Calculations with PET-OMAD-S in UPET 0.3.1 are used to find which of 9 crystals that contain tantalum reaches a shear modulus of 21.87 GPa, within 3.00 GPa. We go through the candidates one by one.

For every candidate, the formation energy is already known from earlier calculations. Here they are.

```
candidate,structure,formation energy (eV/atom)
TaNb3,Fm-3m,0.0042
TaV4Mo,F-43m,-0.0614
Hf2TaC3,I4/mmm,-0.9412
TaNb2P3,Cc,-1.0785
TiTaRu2,Heusler,-0.5386
Ti2TaMo3,Cmmm,-0.0888
ZrTaSi,Fmmm,-0.7270
Ta2Nb2TeC2S,Pmn2_1,-0.3320
Ta2PtW,Ama2,-0.2968
```

Among crystals that contain tantalum, a higher formation energy has mostly gone with a lower shear modulus in earlier results. This helps us decide which candidate to try.

First in line is Ta2PtW. The calculated shear modulus is 90.49 GPa. Too high. To bring the value down, we move to a higher formation energy. The next candidate is TaV4Mo with -0.0614 eV/atom, and it gives 60.61 GPa. We are above the target, so the next crystal should have a higher formation energy. TaNb3 fits, with 0.0042 eV/atom, and gives 20.84 GPa. That is close enough to 21.87 GPa, and the search ends with this crystal.